Selection of films with (0001) faces by work function

The search seeks, among 11 films with (0001) faces, one with a work function of 3.630 eV to within 0.060 eV, calculating each candidate in turn with r2SCAN in the unnamed plane-wave code. Earlier calculations give the following mean nearest-neighbour distances for the candidates.

\begin{tabular}{lrrr}
\hline
candidate & crystal structure & film & mean nearest-neighbour distance (Å) \\
\hline
Cu3Ge(0001) & P6\_3/mmc & 12.5 Å & 2.5585 \\
TaSiGe(0001) & – & 9 Å, Si at the surface & 2.5319 \\
Mn3Ir(0001) & – & 8 Å, Mn at the surface & 2.3509 \\
Al4CoIr2(0001) & R-3m & 19.9 Å & 2.4903 \\
BaMo3Te3(0001) & P6\_3/m & 6.8 Å & 2.7876 \\
PaPt3(0001) & P6\_3/mmc & 10.1 Å & 2.8505 \\
MgCuO3(0001) & R-3 & 18.2 Å & 1.9088 \\
ThCd3(0001) & P6\_3/mmc & 4.9 Å & 3.0650 \\
TaGe2(0001) & P6\_222 & 17.9 Å & 2.6100 \\
Na3Bi(0001) & P6\_3/mmc & 5.6 Å & 3.2835 \\
Cu(0001) & hcp & 10.3 Å & 2.5199 \\
\hline
\end{tabular}

For films with (0001) faces, earlier results indicate that the work function mostly falls as the mean nearest-neighbour distance rises: a larger mean nearest-neighbour distance usually means a smaller work function. This informs the selection. For ThCd3(0001), the first candidate, the work function comes out as 3.913 eV. The value is too high. Na3Bi(0001) is calculated next, because its mean nearest-neighbour distance of 3.2835 Å is larger. The result is 3.617 eV. Na3Bi(0001) gives 3.617 eV, meeting the target after two runs.